### Finding the pressure that gives Na2NbCuO4 (P-6m2) a chosen density

This section determines the pressure that brings the density of Na2NbCuO4 (P-6m2) to 4.21 g/cm³ within 0.02 g/cm³. The calculations use PBE in VASP. The calculations cover only the settings 0, 1.5, 3 and 6 GPa.

We begin at 0 GPa and obtain 3.99 g/cm³.

So far the value is too low. Given that pressure raises the density, the search turns to 3 GPa, where the calculation yields 4.21 g/cm³. The value falls within the tolerance, which concludes the search.